# Tuning the band gap of LiCl (rock salt) by share of Li replaced by Na

The aim is to find the share of Li replaced by Na that brings the band gap of LiCl (rock salt) to 5.79 eV, to within 0.07 eV. Calculations use PBEsol in Quantum ESPRESSO. The available settings are 0, 25, 50, 75 and 100 %, and runs are limited to these.

Starting at 50 %, the calculation yields 5.43 eV. This lies below the target. A second run at 100 % sets the direction and gives 4.99 eV. Next, a linear estimate: about 9 %. The nearest available setting is 0 %, and it gives 6.35 eV. The target lies between the results at 0 % and 50 %, so the next run is at 25 %. It gives 5.79 eV. The target of 5.79 eV is thus met within the tolerance after four runs.

The runs described above are listed below in the order they were made.

| share replaced (%) | band gap (eV) |
|---|---|
| 50 | 5.43 |
| 100 | 4.99 |
| 0 | 6.35 |
| 25 | 5.79 |